A search of films with (110) faces by surface energy

Among 12 films with (110) faces, I searched for one with a surface energy of 0.442 J/m², within 0.070 J/m². The calculations used r2SCAN in VASP 6.6.1, one candidate per run.

I looked up the mean nearest-neighbour distance for each candidate in earlier calculations. The table below lists them.

```
candidate     crystal structure    film  mean nearest-neighbour distance (Å)
TlCl(110)             rock salt  11.2 Å                               3.1016
WSnTe4(110)                Imma   8.4 Å                               2.7022
ScNiSb(110)        half-Heusler   4.3 Å                               2.4288
HgTe(110)           zinc blende  11.5 Å                               2.8010
Mo6C5(110)                 C2/m  13.2 Å                               2.0435
ZnSnAs2(110)              I-42d   4.1 Å                               2.4665
PbSe(110)             rock salt  11.0 Å                               2.9667
HfRu(110)             CsCl type  13.6 Å                               2.7334
Ga2GeS(110)               I-42d  11.9 Å                               2.4014
MgTe(110)             rock salt  12.5 Å                               2.8269
BeSe(110)           zinc blende   7.3 Å                               2.1759
Li2Se(110)         antifluorite   4.3 Å                               2.4905
```

The choice was guided by earlier results for films with (110) faces. In those, a larger mean nearest-neighbour distance mostly came with a lower surface energy. The search began with HgTe(110). That gives 0.159 J/m². That is too low. So the next candidate has a smaller mean nearest-neighbour distance: WSnTe4(110), at 2.7022 Å. It gives 0.124 J/m². With WSnTe4(110), the rule of thumb failed. Other factors besides mean nearest-neighbour distance matter here. Since we're below the target, we try Li2Se(110), with its smaller mean nearest-neighbour distance of 2.4905 Å. It gives 0.473 J/m². That settles it, after three runs in total.